The goal is an effective hole mass of 0.77 mₑ for LiInH2F2 (R3m), give or take 0.01 mₑ. The question is what pressure gets there. We use PBEsol calculations in VASP 6.6.1 to find out. Runs were possible at a fixed set of settings only. These were 0, 2, 4, 6 and 8 GPa.

A first calculation at 0 GPa gives 0.80 mₑ.

The first run sat at one end of the range of settings, and its value was too high. That leaves only settings on one side. The next run uses 4 GPa. It gives 0.74 mₑ.

Draw a straight line through the last two points. It reaches the target near 2.0 GPa. At 2 GPa, the nearest option, the result is 0.76 mₑ.

That is within the tolerance, and the search ends.